### A search of crystals of space group P4/mmm for a specified longitudinal speed of sound

The task was to identify which of 10 crystals of space group P4/mmm has a longitudinal speed of sound of 4.3 km/s within 0.1 km/s. The longitudinal speed of sound was computed successively for individual candidates with PBE in VASP. The following table gives the mean nearest-neighbour distance of the candidates, taken from earlier calculations.

```
candidate	mean nearest-neighbour distance (Å)
ZrHfN2	2.28
Zr2CuOs	2.84
YPbPSe	2.96
Cd2SeS	2.82
MgSnTe2	3.10
FeCoNi2	2.48
Sr2TiSnO6	2.15
Al2RhIr	2.60
ZrHfC2	2.34
HfGeN2	2.28
```

For crystals of space group P4/mmm, earlier results indicate that the longitudinal speed of sound is mostly lower where the mean nearest-neighbour distance is larger. The search made use of this relation. The first candidate, Al2RhIr, gives a longitudinal speed of sound of 5.7 km/s. With the value above the target, the search moved to YPbPSe, a crystal with a larger mean nearest-neighbour distance (2.96 Å), which gives 4.3 km/s. This crystal thus satisfies the target of 4.3 km/s within the tolerance and is the one sought.